We search for the biaxial strain in the (100) plane that brings the strain normal to the plane of Sr2SnO4 (I4/mmm) to 0.59 %. The tolerance is 0.10 %. All runs use PBEsol in VASP. The runs are limited to -2, -1, +1 and +2 %.

A run at +1 % comes first. It gives −0.52 %. So far the result is too low. Since a crystal that is stretched in a plane usually gets thinner across it, the next run uses −1 %. The result is 0.56 %. This is close enough to the target of 0.59 %. The search is complete.